We want the thickness of a film with (010) faces at which the mean nearest-neighbour distance of FeCo (Cmmm) reaches 2.40 Å, within 0.01 Å, and we find it with PBE calculations in GPAW. We can only run calculations at 4, 8.1, 12.1 and 16.2 Å, so those are the settings we have to work with.

The first run, at 16.2 Å, gives 2.44 Å. Starting at an end of the range, we get a value that is too high. That leaves one direction to search in. 12.1 Å comes next and gives 2.43 Å. The value moves toward the target without reaching it. We step further to 8.1 Å and get 2.42 Å. The last step helps but doesn't reach the target, so we continue to 4 Å. That gives 2.40 Å. That is within the tolerance, so we stop here after four runs.